### Setting the band gap of MgPbSeS (R3m) by share of Pb replaced by Sn

This search uses PBE0@PBE in GPAW to find out at which share of Pb replaced by Sn the band gap of MgPbSeS (R3m) comes to 1.556 eV, within 0.020 eV. The geometries come from an earlier relaxation with PBE. Runs can be done only at 0, 33.3, 66.7 and 100 %, and at no other settings.

The search opens with a run at 66.7 %. The result is 1.637 eV.

Since the result is above the target and one run cannot show the way, the next run is at 100 %. It comes out at 1.557 eV.

This result is within tolerance, and the search is done.